## Finding the biaxial strain in the (100) plane at which La2LuYO6 (Pm) reaches a target volume per atom

To find the biaxial strain in the (100) plane at which the volume per atom of La2LuYO6 (Pm) is 14.681 Å³, within 0.020 Å³, I ran a series of calculations with PET-OMat-S in UPET. The settings open to us are -1.6, -0.8, 0, +0.8 and +1.6 %, and no other values can be run.

My starting point was 0 %, and the result there was 14.878 Å³. Since the value was too high and stretching a crystal usually gives it more volume, the sensible next step was -1.6 %. It gave 14.669 Å³.

Since this lies within the tolerance, the search was complete after two runs. Exactly 14.681 Å³ would lie at about -1.508 %, going by an interpolation between the runs.